The target is a formation energy of -1.3457 eV/atom, within 0.0600 eV/atom, among 10 crystals of space group P2/m. Each candidate's formation energy is calculated in turn with PBEsol in VASP 6.6.1.

Earlier calculations already give the mean nearest-neighbour distance of every candidate. They are listed below.

| candidate | mean nearest-neighbour distance (Å) |
|---|---|
| InAgAu2Sn4 | 2.80 |
| Nb3Ag | 2.68 |
| TiTaV2O8 | 1.93 |
| Co2NiAuSn4 | 2.55 |
| GaIn3N4 | 2.24 |
| Al7Co | 2.65 |
| YSc4BN6 | 2.10 |
| TaNb4Ru5 | 2.63 |
| CsKPtC2 | 2.17 |
| Cu2PdPtO4 | 1.94 |

The choice of candidates rests on earlier results for crystals of space group P2/m: those with a larger mean nearest-neighbour distance mostly have a higher formation energy. The first candidate is GaIn3N4, with a formation energy of 0.1115 eV/atom. Too high. I moved to a smaller mean nearest-neighbour distance with TiTaV2O8 (1.93 Å), which gives -2.7238 eV/atom. The linear estimate from the last two results is a mean nearest-neighbour distance of about 2.08 Å. The closest remaining candidate is YSc4BN6, at 2.10 Å, giving -1.3293 eV/atom. This is the crystal in question. The search is finished after three runs.